**Finding a crystal among crystals of space group Pmn2_1 that has the wanted formation energy**

Question: which of 13 crystals of space group Pmn2_1 reaches a formation energy of −0.91 eV/atom, to within 0.03 eV/atom? Candidates are run one after another with PBE+D3(BJ) in GPAW.

From earlier calculations, the candidates have the following values of volume per atom:

```
candidate   volume per atom (Å³)
BiSbS2Br2                  26.42
Al2SbAs                    25.72
TaBiTe4                    30.48
Al2AsP                     21.51
ZrPbPBr                    24.59
PbO                        19.05
ScNbTe2Se2                 25.20
WMoSe4                     20.19
In2NCl                     24.00
AlAuSe2                    23.28
HfMoTe4                    25.63
Bi2PICl2                   30.74
BiSbTe4                    31.38
```

The choice is guided by earlier results for crystals of space group Pmn2_1, where the formation energy is mostly higher when the volume per atom is larger.

The first candidate is In2NCl, with a formation energy of −0.17 eV/atom. Since that is too high, we pick PbO, whose volume per atom is smaller at 19.05 Å³. Its result is −1.10 eV/atom. From the last two results, a straight line suggests a volume per atom of roughly 20.06 Å³. We try WMoSe4 (20.19 Å³), the nearest remaining, and get −0.51 eV/atom. After three runs, the search ends without a match. Going by the results so far and the rule behind the search, the crystal we want should have a volume per atom between 19.05 Å³ and 20.19 Å³, but none of the untried candidates falls in that range. The nearest result was PbO's, at −1.10 eV/atom.